**Which of the crystals of two elements has the wanted Young's modulus**

Among 10 crystals of two elements, we look for one that reaches a Young's modulus of 150 GPa, within 5 GPa, calculating each candidate with PBE in VASP. The following table collects the mean nearest-neighbour distance of the candidates, as earlier calculations give it.

```
candidate             mean nearest-neighbour distance (Å)
Si7Ge (I-42m)                                      2.3729
SrMg (CsCl type)                                   3.6254
RbF (CsCl type)                                    2.9919
InSb (rock salt)                                   3.0736
ScGa3 (Cu3Au type)                                 2.9158
Hg2Sn (antifluorite)                               3.0722
NbMo (CsCl type)                                   2.7949
CeO2 (I4_1/amd)                                    2.2467
CdTe (zinc blende)                                 2.8662
IrSb3 (Im-3)                                       2.6517
```

Earlier results for crystals of two elements guide the search. In these crystals, the Young's modulus is mostly lower when the mean nearest-neighbour distance is larger.

We begin with InSb and obtain 36 GPa. Too low, so we pick a crystal with a smaller mean nearest-neighbour distance, namely Si7Ge at 2.3729 Å. It yields 148 GPa. With this result, the search has found the crystal it needs.